Which of 9 crystals of space group P3m1 that contain germanium had a volume per atom of 20.92 Å³, to within 0.30 Å³, was determined by calculating one candidate at a time with AM05 in VASP.

Each candidate was listed with its mean atomic mass, which was known beforehand.

| candidate | mean atomic mass (u) |
|---|---|
| Si5Ge6Pb | 65.3 |
| SiGe3 | 61.5 |
| Ge3C | 57.5 |
| Si2Ge3C | 47.7 |
| Si2Ge5Sn | 67.3 |
| VGeSnC | 63.6 |
| GeSnPbC | 102.6 |
| ZrSi2Ge2C | 50.8 |
| Ge6SnPb | 95.2 |

In earlier results for crystals of space group P3m1 that contain germanium, those with a higher mean atomic mass had mostly shown a larger volume per atom. The candidates were selected on this basis.

The first candidate, SiGe3, gave a volume per atom of 22.29 Å³. The value lay above the target. ZrSi2Ge2C, with a lower mean atomic mass of 50.8 u, was calculated next and gave 16.23 Å³. A linear estimate from the last two results placed the target near a mean atomic mass of 59.1 u. The closest remaining candidate was Ge3C, at 57.5 u, which gave 17.25 Å³. After three runs, the search was closed with no crystal found. The guiding rule and the earlier results placed the mean atomic mass of the wanted crystal between 57.5 u and 61.5 u. No candidate left to try lay in this interval. The nearest value obtained was 22.29 Å³, for SiGe3.